This section searches 11 crystals that contain strontium for a bulk modulus of 52.06 GPa within 5.00 GPa, calculating one candidate at a time with PBEsol in VASP.

Values of the formation energy are available for every candidate from prior calculations. They are given in the table.

| candidate | formation energy (eV/atom) |
|---|---|
| Sr2TiSnO6 (Fm-3m) | −2.798 |
| SrZn2As2 (P-3m1) | −0.653 |
| SrLi2PbH6 (P4/mmm) | −0.221 |
| Sr2HfFeO6 (Fm-3m) | −2.780 |
| SrAl2As2 (P6_3/mmc) | −0.650 |
| Sr2CaSbN (P4/mmm) | −1.044 |
| Sr2TiPbO6 (P4mm) | −2.473 |
| Sr3SeO2 (P-3m1) | −2.442 |
| BaSr2O3 (P-3m1) | −2.751 |
| BaSrTi2O6 (P4/mmm) | −3.250 |
| SrSb2O6 (P-31m) | −2.018 |

In earlier results for crystals that contain strontium, the formation energy and the bulk modulus mostly move in opposite directions, a higher formation energy corresponding to a lower bulk modulus. This trend directs the search. Sr2TiSnO6 is calculated first and gives 170.39 GPa. Being above the target, the result points to a crystal with a higher formation energy. For SrZn2As2, with −0.653 eV/atom, the calculation gives 61.05 GPa. A straight line through the two latest results reaches the target at a formation energy near −0.477 eV/atom. With −0.650 eV/atom, SrAl2As2 is the nearest remaining candidate and gives 59.31 GPa. The value lies above the target. Choosing a higher formation energy, the next candidate is SrLi2PbH6 at −0.221 eV/atom, giving 49.03 GPa. The crystal sought has thereby been found, after four runs in total.